The aim is to identify, among 11 crystals of the WC type, one with a bulk modulus of 104.95 GPa within 10.00 GPa, and to this end the candidates are calculated one at a time with PBE in VASP. The table below gives the mean nearest-neighbour distance of the candidates, taken from earlier calculations.

```
candidate,mean nearest-neighbour distance (Å)
NbN,2.235
TaN,2.238
YTe,3.119
CdPd,2.841
WN,2.205
NbP,2.545
ZrN,2.327
ZnCd,2.913
PdIr,2.744
VN,2.064
MoC,2.199
```

Among crystals of the WC type, a larger mean nearest-neighbour distance has mostly gone together with a lower bulk modulus in earlier results, which provides a guide for the search.

For the first candidate, ZnCd, the result is 47.92 GPa. The result is too low, so a candidate with a smaller mean nearest-neighbour distance is needed, and PdIr, at 2.744 Å, gives 253.75 GPa. From a straight line through the last two results, the target should correspond to a mean nearest-neighbour distance of roughly 2.866 Å, and the nearest remaining candidate, CdPd with 2.841 Å, gives 102.10 GPa. With this result, the crystal in question is identified as the one that was sought, after three runs in total.